This report covers a search for the pressure that gives MoSnSeS3 (P3m1) a volume per atom of 19.334 Å³ within 0.100 Å³, based on optB88-vdW calculations in VASP 6.6.1. Only 0, 1.5, 3 and 6 GPa are available as settings for the runs.

Run 1 at 0 GPa: 21.691 Å³. The result so far is too high, and pressure lowers the volume per atom. On that basis the search continues with 1.5 GPa, which returns 20.849 Å³. By a linear estimate the target lies at about 4.2 GPa. The nearest setting, 3 GPa, is run next and gives 20.241 Å³. A straight line through the two latest points meets the target near 5.2 GPa, so 6 GPa is chosen. Result: 19.338 Å³. This meets the target: at 6 GPa the value is 19.338 Å³, after four runs.